### Finding a crystal with the wanted phonon-limited resistivity at 300 K among crystals of space group Immm

Using r2SCAN in the unnamed code, we go through 8 crystals of space group Immm one at a time, looking for a phonon-limited resistivity at 300 K of 8.7 μΩ cm within 0.3 μΩ cm. We start from known values. Earlier calculations give the following Fermi velocities:

```
candidate,mean Fermi velocity (×10⁵ m/s)
VMo3,6.88
NiRh2,2.80
PtRu2,5.06
PtRh2,4.10
Cu2Rh,3.19
PdRh2,3.19
NbMo3,7.36
WMo3,7.38
```

For crystals of space group Immm, earlier results suggest a simple rule: a higher Fermi velocity mostly means a lower phonon-limited resistivity at 300 K. We follow it here. We begin with NiRh2, which gives 12.8 μΩ cm. Above the target, so we choose PtRu2, whose Fermi velocity of 5.06 ×10⁵ m/s is higher, and obtain 9.7 μΩ cm. Since the result is above the target, we pick VMo3, with a higher Fermi velocity of 6.88 ×10⁵ m/s. Result: 4.9 μΩ cm. Let's close this search. Our rule and the runs so far tell us the right crystal should sit between 5.06 ×10⁵ m/s and 6.88 ×10⁵ m/s in Fermi velocity. There is no remaining candidate in that interval. Of everything we computed, PtRu2 came closest, with 9.7 μΩ cm.